The mean nearest-neighbour distance of Zr4HfC2N3 (R-3m) as a function of strain along [0001] under uniaxial stress

For Zr4HfC2N3 (R-3m), the task is to locate the strain along [0001] under uniaxial stress that gives a mean nearest-neighbour distance of 2.2959 Å, with a tolerance of 0.0006 Å. The runs are done with PBE in Quantum ESPRESSO 7.5. The calculations can only be run at the following settings: 0, +1.2, +2.4 and +3.6 %.

The first run, at +2.4 %, gives 2.3028 Å. As stretching a crystal usually moves its atoms apart, and the present value is too high, the search moves towards 0 %. With this setting we obtain 2.2955 Å. This agrees with the target within the tolerance, which concludes the search. Between the runs, an interpolation places the exact value of 2.2959 Å at about +0.13 %.